**Search for the strain along [11-20] under uniaxial stress that yields a specified minimum direct gap in AlP (wurtzite)**

For AlP (wurtzite), the strain along [11-20] under uniaxial stress is sought at which a minimum direct gap of 1.953 eV is obtained, with a tolerance of 0.020 eV. All runs were carried out with LDA (VWN) in FLEUR MaX-R8.1. Prior to these calculations, all structures had been relaxed with PBEsol. The set of settings for which runs are possible is limited to 0, +1, +2 and +3 %.

The initial run is performed at 0 % and gives 2.267 eV. Since the value at the extreme setting used first was too high, the search was continued on the only remaining side, with +2 %. A value of 2.066 eV was obtained. A straight line through the last two results reaches the target at about +3.1 %. The nearest available setting, +3 %, gives 1.959 eV. This result meets the target within the tolerance. The search was accordingly concluded, three runs having been made in all.